## Screening crystals that contain oxygen for a chosen value of band gap

Using r2SCAN in VASP 6.6.1, we calculate the band gap of 16 crystals that contain oxygen one at a time until one reaches 5.234 eV, within 0.200 eV. All structures had been relaxed with PBE before the properties were calculated with a different method.

What we know beforehand is the mean atomic mass of every candidate, listed here:

| candidate | structure | mean atomic mass (u) |
|---|---|---|
| HfW2SnO10 | Cm | 59 |
| La2ScAlO6 | P-6m2 | 45 |
| In2SiGeO7 | Pm | 40 |
| SrCaW2O8 | I-4 | 52 |
| ScAlO3 | Pnma | 24 |
| GeSn3O8 | P2/m | 46 |
| CaSc2SnO6 | R3 | 34 |
| PdO2 | fluorite | 46 |
| SrNbCrSnO6 | F-43m | 45 |
| FeO | NiAs type | 36 |
| Cr2InBiO6 | R3 | 52 |
| ZrTi3O8 | P3m1 | 30 |
| Zr2TiSiO8 | I-4m2 | 32 |
| AlRuBi2O6 | P4/mmm | 64 |
| SrZrAl2O6 | R32 | 33 |
| ZrHfGe2O8 | Cm | 45 |

Within crystals that contain oxygen, those with a higher mean atomic mass have in earlier results mostly shown a smaller band gap, so the mean atomic mass serves as a guide when choosing among the candidates.

The first candidate is SrZrAl2O6, whose band gap comes out at 3.941 eV. That is too low, so the next candidate should have a lower mean atomic mass: ScAlO3, with 24 u, which gives 5.162 eV. The search is thus finished after two runs, since this crystal is the one we set out to find.